The strain along [0001] under uniaxial stress is sought at which the uniaxial stress of AlGa5N6 (R3) comes to -3.39 GPa, within 0.30 GPa. The uniaxial stress is calculated with PET-OMat-S in UPET. Only the settings -1, -0.5, +0.5 and +1 % are available for calculation.

Starting at +1 %: 3.31 GPa.

It is known that more stretching needs more tensile stress. With the value too high, the search moves to +0.5 %, which gives 1.62 GPa.

A straight line through the last two runs reaches the target at about -0.98 %. The nearest available setting is -1 %, which gives -3.48 GPa.

This is within the tolerance, and the search ends.